**A target Young's modulus among crystals of space group Imm2**

This section looks for a crystal among 10 crystals of space group Imm2 whose Young's modulus is 70 GPa, within 10 GPa. Candidates are calculated one after another with PET-MAD-S 1.6 in UPET. Each candidate's mean nearest-neighbour distance comes from earlier calculations and is shown in the following table.

```
candidate	mean nearest-neighbour distance (Å)
Al5Sb2As3	2.5056
Hf3TaWC5	2.2477
AlGa4Sb5	2.6593
Al2GaSb2P	2.4796
Al5As2P3	2.3881
Zr3HfTiN5	2.2301
CaSi6N8	1.7600
Al2Ga3Sb2As3	2.5011
TaNbAs2	2.6180
In2MoB2	2.0973
```

Guided by earlier results for crystals of space group Imm2, the search assumes that a larger mean nearest-neighbour distance mostly means a lower Young's modulus.

First in line is Al5Sb2As3, with a Young's modulus of 87 GPa.

With the result too high, TaNbAs2 follows, having a larger mean nearest-neighbour distance of 2.6180 Å. It gives 229 GPa.

This does not fit the rule of thumb: the result for TaNbAs2 is further from the target, showing that mean nearest-neighbour distance alone does not settle it. The search continues. With the result too high, AlGa4Sb5 follows, having a larger mean nearest-neighbour distance of 2.6593 Å. It gives 70 GPa.

With this result, the search has found its crystal.